The strain along [1-100] under uniaxial stress is to be found at which Sb2Te3 (R-3m) has a volume per atom of 32.915 Å³, within 0.020 Å³. Calculations are done with r2SCAN+D3(BJ) in the unnamed code. Only the settings -1.6, -0.8, 0, +0.8 and +1.6 % can be used for runs.

First, 0 % is tried, giving 32.737 Å³. So far the result is too low. It is known that stretching a crystal usually gives it more volume. The next setting was therefore +0.8 %, which gave 32.823 Å³. A straight line through the last two runs reaches the target at about +1.66 %. The nearest available setting, +1.6 %, gives 32.905 Å³. This result lies within the tolerance, so no further runs are needed. Total: three runs.